The aim is to find, among 12 crystals of space group Cm, a crystal whose shear modulus is 56.61 GPa to within 1.00 GPa. Candidates were calculated one after another using PET-MAD-S 1.6+D3(BJ) in UPET.

For each candidate, the volume per atom has already been calculated. These values are collected below.

```
candidate    volume per atom (Å³)
Mg3CdSe2S2                 24.690
Ga4SbAs2P                  23.190
Sb2Te2Se                   31.086
In4TeSeS2                  29.515
Al2Ga2InAs5                23.506
In4SbAs2P                  28.777
AlB5PN5                    11.627
GaIn5Se6                   28.465
In6SbAsP4                  27.117
Cd6TeSe2S3                 27.506
Bi4Te3SeS2                 30.554
WMoTeS3                    19.670
```

Earlier results for crystals of space group Cm show that those with a larger volume per atom mostly have a lower shear modulus. This tendency guides the choice of the next candidate.

The first candidate is Al2Ga2InAs5, whose shear modulus comes out as 37.20 GPa.

The next candidate is AlB5PN5, selected for its smaller volume per atom of 11.627 Å³, since the previous value was too low. Its result is 55.97 GPa.

This crystal meets the target within the tolerance and is the one sought.